Crystals that contain lead screened for a target minimum direct gap

Among 13 crystals that contain lead, one is sought with a minimum direct gap of 1.705 eV, within 0.070 eV. Since each minimum direct gap must be calculated with LDA in ABINIT 10.8.3, the candidates are taken one by one. Before the present calculations, all structures were relaxed with rev-vdW-DF2.

The candidates and their known mean atomic mass are as follows.

| candidate | structure | mean atomic mass (u) |
|---|---|---|
| Pb4Se3S | Pmm2 | 137 |
| SnPbO3 | P4mm | 75 |
| SnPbO2 | P4/nmm | 89 |
| PbSe | P6_3/mmc | 143 |
| MgPbO2 | P4mm | 66 |
| SnPbI2Br2 | R3m | 123 |
| SnPbBr4 | R-3m | 108 |
| SnPbO2 | Cmc2_1 | 89 |
| PbO | Pmn2_1 | 112 |
| PbSe | Cmcm | 143 |
| SnPbI4 | R-3m | 139 |
| PbO | P4/nmm | 112 |
| PbSe | rock salt | 143 |

Among crystals that contain lead, a higher mean atomic mass has mostly been found together with a smaller minimum direct gap in earlier results. The search makes use of this.

Starting with SnPbBr4, the minimum direct gap is found to be 2.020 eV. This is too high, so a crystal with a higher mean atomic mass is chosen next: PbO (Pmn2_1), with a mean atomic mass of 112 u. It gives 1.732 eV. This crystal is therefore the one that was sought, and the search ends here.